At which share of Zn replaced by Mg does the density of ZnS (zinc blende) equal 3.5 g/cm³, within 0.1 g/cm³? The question is answered by MACE-MPA-0 calculations in MACE 0.3.16. Results may be obtained at 0, 25, 50, 75 and 100 %, but not at intermediate or other settings.

At 100 %, the first run yields 2.0 g/cm³. The value from the first run was too low, and that run already used an extreme setting. So the search can only go one way. 75 % comes next and gives 2.5 g/cm³. A straight line through the last two runs reaches the target at about 25 %. The nearest available setting, 25 %, gives 3.5 g/cm³. This satisfies the tolerance. In total the search comprised three runs.